Which biaxial strain in the (001) plane gives Ba2SrTi3O9 (P4mm) a density of 5.664 g/cm³, within 0.009 g/cm³? To find out, we calculate the density with PET-OMAD-S in UPET at several settings. Only the settings -2.4, -1.2, 0, +1.2 and +2.4 % are open to calculation, and no values in between can be tried.

At 0 %, the starting point, the result is 5.798 g/cm³. So far the value is too high. Physics gives a clear hint here: stretching a crystal usually lowers its density. Following that hint, we move to +1.2 % and obtain 5.736 g/cm³. The last two points, joined by a straight line, reach the target at about +2.6 %. At +2.4 %, the nearest setting, the result is 5.666 g/cm³. This result lies within the tolerance, which completes the search.